This section searches 15 films with (111) faces for one with a work function of 4.9 eV, within 0.1 eV, calculating one candidate at a time with PBE in Quantum ESPRESSO 7.5.

From earlier calculations, the mean nearest-neighbour distance of every candidate is already known, as listed below.

```
candidate,crystal structure,film,mean nearest-neighbour distance (Å)
MnZn3(111),Cu3Au type,8.8 Å,2.670
AgSn(111),–,"10 Å, Sn at the surface",2.934
Au(111),bcc,8.6 Å,2.766
Al(111),–,"12 Å, Al at the surface",2.858
Al3Sn2(111),–,"12 Å, Sn at the surface",2.855
CoSi2(111),fluorite,12.4 Å,2.301
La9Al2In(111),–,"9 Å, Al at the surface",3.384
Zr3Al(111),Cu3Au type,10.1 Å,3.013
Tl(111),bcc,9.2 Å,3.309
Al2Pd(111),–,"14 Å, Al at the surface",2.541
Ag(111),–,"10 Å, Ag at the surface",2.918
HfRh3(111),Cu3Au type,9.1 Å,2.706
Ta(111),bcc,12.5 Å,2.751
Ti(111),fcc,19.0 Å,2.839
In(111),bcc,14.3 Å,3.221
```

Since earlier results for films with (111) faces show a smaller work function mostly where the mean nearest-neighbour distance is larger, the candidates are chosen with this in mind.

Starting with In(111), the calculation gives 3.9 eV.

The next candidate, HfRh3(111), has a smaller mean nearest-neighbour distance (2.706 Å), as the last result was too low. It gives 4.6 eV.

Next is Al2Pd(111), with a mean nearest-neighbour distance of 2.541 Å, closest among the remaining candidates to the estimate of 2.485 Å from a straight line through the last two results. It gives 4.2 eV.

Contrary to the rule of thumb, the result for Al2Pd(111) is further from the target. The mean nearest-neighbour distance alone does not settle the matter, and the search proceeds. With the value below the target, CoSi2(111) is tried next for its smaller mean nearest-neighbour distance of 2.301 Å. The result is 5.0 eV.

This is the crystal that was looked for, and the search ends here.